Among 9 crystals of space group C2, one with a band gap of 3.4 eV is wanted. Results within 0.1 eV count as a match. The band gap comes from WC calculations in SIESTA 5.4.2, done for one candidate after another. The mean atomic mass is already known for every candidate. It is listed in the table below.

| candidate | mean atomic mass (u) |
|---|---|
| BiSbSe3 | 113.53 |
| Zr2HfTiS6O2 | 52.76 |
| CoCu | 61.24 |
| Si2SnO6 | 30.10 |
| TaNb3Ge2Se2 | 95.36 |
| TaNb3P4 | 72.95 |
| Ge3SnSe8 | 80.70 |
| ScInSi2O7 | 29.81 |
| Ga4Ag2As2SeS3 | 68.30 |

Among crystals of space group C2, a higher mean atomic mass mostly goes with a smaller band gap. This is known from earlier results. It helps us choose the next candidate.

1. The first candidate is TaNb3P4. Its band gap comes out as 0.0 eV.
2. The value lies below the target. A crystal with a lower mean atomic mass is therefore next. This is ScInSi2O7, at 29.81 u. The result is 3.4 eV.

The result lies within the tolerance. This crystal is the answer, found after two runs.